The target is a volume per atom of 9.983 Å³ for SiC (P3m1), with a tolerance of 0.020 Å³. We vary the pressure and compute each setting with Tersoff in LAMMPS. We restrict the calculations to the settings 0, 2.5, 5 and 7.5 GPa, since the setup admits no others.

We start at 0 GPa and obtain 10.085 Å³. So far the value is too high. We know that pressure lowers the volume per atom. The next run therefore uses 5 GPa and returns 9.872 Å³. Drawing a straight line through the last two results, we expect the target at about 2.4 GPa. The run at 2.5 GPa, the nearest setting, yields 9.976 Å³. That meets the tolerance, so no further run is needed.